The pressure at which the volume per atom of Hf5MoC4 (P-3m1) reaches 14.05 Å³, within 0.03 Å³, is sought by calculations with PBEsol in GPAW 26.7.0. Runs are possible only at the following settings: 0, 2, 4, 6 and 8 GPa.

A value of 14.45 Å³ results from the initial run at 0 GPa.

The value obtained so far is too high. Since pressure lowers the volume per atom, 2 GPa was run next, and 14.27 Å³ was obtained.

A straight-line estimate through the last two points gives about 4.4 GPa. The nearest available setting is 4 GPa, and it yields 14.10 Å³.

The direction of the last step was correct, though not sufficient. At 6 GPa, further along, 13.95 Å³ is obtained.

No setting gives a result within the tolerance. The target of 14.05 Å³ lies between the results for the neighbouring settings 4 GPa and 6 GPa, but neither is close enough. The closest is 4 GPa, with 14.10 Å³. A straight line between the two results reaches 14.05 Å³ at about 4.7 GPa.